## Choice of the strain along [010] under uniaxial stress for a wanted mean nearest-neighbour distance in Mg2PN3 (Cmc2_1)

The strain along [010] under uniaxial stress is sought at which the mean nearest-neighbour distance of Mg2PN3 (Cmc2_1) reaches 1.7709 Å, within 0.0006 Å. This is answered by calculations with HSE06 in VASP 6.6.1. No settings other than -2.4, -1.2, 0, +1.2 and +2.4 % can be used for the runs.

A first run at 0 % gives 1.7741 Å. -2.4 % is chosen next. The reason is that the current value is too high and stretching a crystal usually moves its atoms apart. The run at -2.4 % gives 1.7659 Å. By a linear estimate, about -0.9 % is needed. This is rounded to -1.2 %. There, 1.7707 Å is obtained. The target of 1.7709 Å is therefore reached within the tolerance. The search stops here.